I looked for the biaxial strain in the (0001) plane at which Al4C3 (R-3m) has a static permittivity of 18.0, allowing 0.1 either way, and used PBEsol in Quantum ESPRESSO for every run. Runs can be done at -1, -0.5, 0, +0.5 and +1 % and at no other setting.

My first run was at 0 %. It gave 17.3. The result lies below the target, but one run says nothing about the direction, so I added a run at +0.5 %. That gave 17.6.

Following a straight line through the last two runs leads to about +1.17 %. The nearest available setting, +1 %, gave 18.0. Since this lies within the tolerance, no further runs were needed. The search took three runs in total.